## Searching crystals of space group R3m that contain selenium for a given formation energy

This brief searches 9 crystals of space group R3m that contain selenium for one whose formation energy is -0.75 eV/atom, to within 0.02 eV/atom. Each candidate is calculated in turn with PBE+D3, using SIESTA 5.4.2.

For each candidate, the mean nearest-neighbour distance is already available from earlier calculations.

```
candidate   mean nearest-neighbour distance (Å)
InSe                                       2.69
Sb2TeSeS                                   2.90
Zn5Te4Se                                   2.61
MgZn3CdSe5                                 2.50
Cd5Te4Se                                   2.78
CdHgSeS                                    2.58
MgHgTeSe                                   2.67
GaInSe2                                    2.60
Hg5Te4Se                                   2.79
```

Earlier results for crystals of space group R3m that contain selenium show that those with a larger mean nearest-neighbour distance mostly have a higher formation energy. This guides the choice of candidates.

1. First in line is InSe, with a calculated value of -0.58 eV/atom.
2. Since the value is too high, we turn to CdHgSeS, with a smaller mean nearest-neighbour distance of 2.58 Å. The result is -0.47 eV/atom.
3. The rule of thumb did not hold for CdHgSeS, whose result lies further from the target. The mean nearest-neighbour distance alone does not decide the outcome, and the search continues. To bring the value down, the search moves to a smaller mean nearest-neighbour distance. With 2.50 Å, MgZn3CdSe5 is chosen, and it gives -0.74 eV/atom.

With this result, the search has found its crystal after three runs.